### Finding the biaxial strain in the (10-10) plane that gives CdTe (wurtzite) a chosen minimum direct gap

I want to find the biaxial strain in the (10-10) plane at which CdTe (wurtzite) has a minimum direct gap of 0.50 eV, within 0.01 eV. For this I use PBEsol in VASP. Runs are possible at 0, +1, +2 and +3 %, and at no other settings.

To start, I take +1 % and get 0.59 eV.

The result lies above the target, and a second run is needed to find the direction. At +2 % it comes out at 0.50 eV. That meets the target 0.50 eV within the tolerance, and I stop.